From 13 crystals that contain arsenic, a crystal is to be identified whose estimated Vickers hardness is 6.2 GPa, within 0.1 GPa. The estimated Vickers hardness is obtained one candidate at a time from PET-OMat-S calculations in UPET. Earlier calculations provide the formation energy for every candidate, as shown below.

```
candidate         structure  formation energy (eV/atom)
Al2Ga3SbAs3P             Cm                      -0.330
Al2Ga2Sb3As            Fmm2                      -0.196
AlGa2AsP2              P3m1                      -0.437
Al2Ga6AsP7             P3m1                      -0.446
GaInAs2               P-4m2                      -0.264
AlGa2SbAs2            I-4m2                      -0.292
Al2Ga6In4Sb9As3          Cm                      -0.164
AlGaAsP          I2_12_12_1                      -0.457
Al5Sb3As2               R3m                      -0.246
Al4SbAs2P              Pmm2                      -0.399
Al2InAsP2              Imm2                      -0.455
Al5As4P                 R3m                      -0.505
AlGaInAs3                Cc                      -0.341
```

The choice is guided by earlier results for crystals that contain arsenic: where the formation energy is higher, the estimated Vickers hardness mostly takes a smaller value.

1. Starting with AlGa2SbAs2, the calculated estimated Vickers hardness is 5.1 GPa.
2. The value is too low. Taking Al4SbAs2P next, whose formation energy is -0.399 eV/atom and thus lower, gives 5.7 GPa.
3. The last two results suggest, by a linear estimate, a formation energy of about -0.488 eV/atom. Al5As4P is closest among those left, at -0.505 eV/atom. It yields 6.2 GPa.

As this agrees with the target value of 6.2 GPa within the tolerance, this crystal is the one sought.